The aim here is a lattice parameter a of 7.07 Å for BiSbTe3 (R3m), to within 0.02 Å, by adjusting the share of Te replaced by Se. Each trial is a calculation with PBE+D3(BJ) in VASP 6.6.1. It helps to keep in mind that the calculations cover just 0, 16.7, 50, 83.3 and 100 %, and nothing beyond these settings.

The first run, at 50 %, gives 7.22 Å. That is too high, and a single run does not show which way to move, so a second run is made at 16.7 %. It gives 7.43 Å. Following a straight line through the latest two runs leads to roughly 74 %. At 83.3 %, the closest setting, the value is 7.15 Å. The direction was right and the step too small. At 100 %, further along, the result is 7.08 Å. That result lies within the tolerance, and the search ends here, after four runs.

The following table gathers the runs from the account above, from first to last.

```
share replaced (%)  a (Å)
50                   7.22
16.7                 7.43
83.3                 7.15
100                  7.08
```